Using VASP with r2SCAN+D3(BJ), we search for the strain along [001] under uniaxial stress that brings the volume per atom of ReMoS4 (C2/m) to 17.92 Å³ within 0.02 Å³. Calculations are available only at -2, -1, 0, +1 and +2 %.

We start at 0 % and obtain 17.71 Å³. The value obtained so far is too low. It is known that stretching a crystal usually gives it more volume, so the search moves to +2 % and obtains 17.92 Å³. No further adjustment is required, as this result meets the tolerance.